Our goal is a shear modulus of 27 GPa, within 1 GPa, among 13 crystals that contain arsenic. We run PET-OMAD-S+D3(BJ) in UPET on one candidate at a time. The table below lists the volume per atom of each candidate, taken from earlier calculations.

```
candidate	structure	volume per atom (Å³)
Al5AsP4	R3m	20.400
Mg4AsCl5	P-62m	23.904
AlGa2In3As6	P-4m2	24.631
Zn2SiGeAs4	I-4	21.213
Al4SbAs3	P-43m	23.662
Ga4In4As3P5	Amm2	22.934
Al3In2As5	Imm2	24.106
Al2InSb2As	I-4m2	27.619
B5SbAs2P2	I-4m2	13.197
Al4AsP3	P-43m	20.496
Al7Sb2As5	R3m	23.827
Ga2AsP	P-4m2	20.729
GaInAs2	P-4m2	24.622
```

Earlier results for crystals that contain arsenic show that those with a larger volume per atom mostly have a lower shear modulus. We use this to guide the choice.

1. Our first candidate, Al4AsP3, gives a shear modulus of 40 GPa.
2. To bring the result down, we choose Ga4In4As3P5, whose volume per atom of 22.934 Å³ is larger. Its result is 33 GPa.
3. Drawing a straight line through the last two points, we expect the target near a volume per atom of 25.024 Å³. We pick AlGa2In3As6 (24.631 Å³), the nearest remaining, and get 29 GPa.
4. That is too high, so we move to a crystal with a larger volume per atom: Al2InSb2As, at 27.619 Å³. It gives 23 GPa.

After four runs, the search ends without a match. Going by the results so far and the rule we used to choose candidates, the crystal we want should have a volume per atom between 24.631 Å³ and 27.619 Å³, but none of the untried candidates falls in that range. The closest result was the one for AlGa2In3As6, at 29 GPa.